The target is a uniaxial stress of 2.887 GPa for Ni3Sb (Pmmn), within 0.300 GPa. To find the strain along [001] under uniaxial stress that gives it, runs with PET-OMAD-S in UPET were made. Calculations can only be run at -2, -1, +1 and +2 %.

Starting at +1 %, the calculation yields 1.424 GPa. Because more stretching needs more tensile stress, a value that is too low calls for a move toward +2 %. The run there gives 2.832 GPa. The target of 2.887 GPa is met within the tolerance, and no further runs are needed.